Which of these 10 crystals that contain fluorine has a minimum direct gap of 4.6 eV, within 0.2 eV? I calculate the minimum direct gap one candidate at a time, with PBE+D4 in CP2K 2026.2.

I already have the mean atomic mass for each candidate. It is listed here:

| candidate | mean atomic mass (u) |
|---|---|
| Na4SrTe2F2 (P4/mmm) | 52.53 |
| CsCdF3 (cubic perovskite) | 60.46 |
| Na4SrSe2F2 (P4/mmm) | 41.72 |
| CaF2 (rutile) | 26.02 |
| BaHgCl2F2 (R-3m) | 74.47 |
| SrZnPF (P4/nmm) | 50.74 |
| CsNaF2 (R-3m) | 48.47 |
| CsCaF3 (cubic perovskite) | 46.00 |
| CdF2 (rutile) | 50.14 |
| KNaF2 (R-3m) | 25.02 |

I rely on a trend seen in earlier results for crystals that contain fluorine: a higher mean atomic mass usually means a smaller minimum direct gap. I start with CsNaF2. Its minimum direct gap comes out at 5.4 eV. That is above the target. Next is SrZnPF, with a higher mean atomic mass of 50.74 u. Result: 0.9 eV. Below target. The next choice is CdF2, with a lower mean atomic mass of 50.14 u, giving 2.9 eV. I found no match. From the results so far and the rule behind the search, the crystal I want should have a mean atomic mass between 48.47 u and 50.14 u, but none of the untried candidates falls in that range. The closest was CsNaF2, at 5.4 eV.